Determination of the strain along [010] under uniaxial stress at which WAs2 (C2/m) attains a target mean nearest-neighbour distance

For WAs2 (C2/m), the strain along [010] under uniaxial stress giving a mean nearest-neighbour distance of 2.524 Å, with a tolerance of 0.001 Å, was searched for. The calculations were carried out at the HSE06 level using the unnamed code. The accessible settings are restricted to 0, +1, +2 and +3 %, and no runs are possible at any other value.

The search was started at +2 %. The result was 2.526 Å.

A value that is too high has been obtained up to this point. Since stretching a crystal usually moves its atoms apart, the setting 0 % is selected next, and the result is 2.520 Å.

According to a straight line through the last two runs, the target lies at about +1.3 %. The closest setting available, +1 %, gave 2.523 Å.

This lies within the tolerance, and the search is ended.